Strain along [001] under uniaxial stress as a route to a target transverse strain in AlCo (P2_13)

The strain along [001] under uniaxial stress is varied until the transverse strain of AlCo (P2_13) comes to -0.20 %, within 0.02 %. The runs use PBE in CP2K 2026.2. A run can be set up at -1, -0.5, +0.5 and +1 %, but not at any other setting.

The first setting is -0.5 %, and it gives 0.13 %. The current result is too high, and a crystal that is stretched in one direction usually shrinks across it. The search therefore continues with +0.5 %, which gives -0.13 %. A straight line through the last two points crosses the target at about +0.77 %. Of the available settings, +1 % is nearest. It gives -0.25 %. The search ends without a match. Between +0.5 % and +1 %, two adjacent settings, the result passes -0.20 %, yet neither lands within the tolerance. +1 % comes closest, giving -0.25 %. Interpolating linearly between them gives a setting of about +0.79 %.

For reference, the runs described so far are listed below in their original order.

```
strain (%)  transverse strain (%)
-0.5                         0.13
0.5                         -0.13
1                           -0.25
```